Of 12 crystals of space group P-3m1, one is sought whose elastic constant C11 comes to 97 GPa, within 4 GPa. Each candidate is calculated in turn with rev-vdW-DF2 in VASP 6.6.1.

Each candidate's volume per atom, as found in earlier calculations, appears in the table below.

```
candidate,volume per atom (Å³)
Mg2In2Te2S3,26.263
Mg2Al2Te2S3,24.053
MgZn3I8,32.528
Zr2Se3S,24.538
Sr2MgS3,23.729
SnSeS,24.628
CdH2O2,10.036
Zr2TiVS8,20.148
Mg2Ga2Te2S3,24.084
Mg3H4O5,8.341
MnH2O2,8.838
MgH2O2,8.019
```

Earlier results for crystals of space group P-3m1 show that those with a larger volume per atom mostly have a lower elastic constant C11. This guides the choice among the candidates.

For the first candidate, Zr2TiVS8, the elastic constant C11 comes out as 137 GPa. To lower the result, a crystal with a larger volume per atom is taken: Mg2In2Te2S3 (26.263 Å³). Its result is 68 GPa. By a linear estimate, the target lies at a volume per atom of about 23.693 Å³. The next candidate is Sr2MgS3, nearest at 23.729 Å³, with a result of 95 GPa. Its result meets the target of 97 GPa within the tolerance, and the search among the crystals ends.